For Na2ScPCO7 (P2_1/m), we are looking for the strain along [100] under uniaxial stress that gives a volume per atom of 12.874 Å³ within 0.008 Å³. Each run is an r2SCAN calculation in VASP. We can carry out the calculations at -2.25, -1.5, -0.75 and 0 %, and at no other settings.

Starting from 0 %, we get 13.035 Å³. Our current value is too high, and stretching a crystal usually gives it more volume. That tells us which side to search, so the next setting was −1.5 %, giving 12.935 Å³.

From the last two points, a straight line hits the target at roughly −2.42 %. The closest setting on offer is −2.25 %, with a result of 12.879 Å³. This is close enough to the target of 12.874 Å³, and we stop after three runs.